We search 12 crystals of four elements for an elastic constant C44 of 20.86 GPa, within 1.00 GPa. Each candidate is calculated in turn with PBE+D3 in SIESTA.

The table below gives the formation energy of every candidate. These values come from earlier calculations.

```
candidate	structure	formation energy (eV/atom)
Na2Ag2TeSe	P4mm	-0.599
MgZnPF	P-6m2	-1.361
Mg2CdHg2S5	I-4m2	-0.906
Li2Ag2TeSe	P4mm	-0.591
AlGaSbP	P3m1	-0.285
BiSbTe2Se	R3m	-0.245
Sb2TeSeS	R3m	-0.260
Sb2IBrO2	P4mm	-1.091
Ba2ZnHgO4	P4/mmm	-1.869
K2Ag2TeSe	P4mm	-0.676
BaCaCl2F2	R3m	-3.436
Bi2IBrO2	P4mm	-1.232
```

Earlier work on crystals of four elements shows a trend. A higher formation energy mostly comes with a higher elastic constant C44. The next candidate is chosen with this in mind.

For Bi2IBrO2, the first candidate, the elastic constant C44 is 16.89 GPa.

Too low. The next candidate should have a higher formation energy. Mg2CdHg2S5, at -0.906 eV/atom, gives 21.49 GPa.

This is the crystal that was looked for. The search took two runs.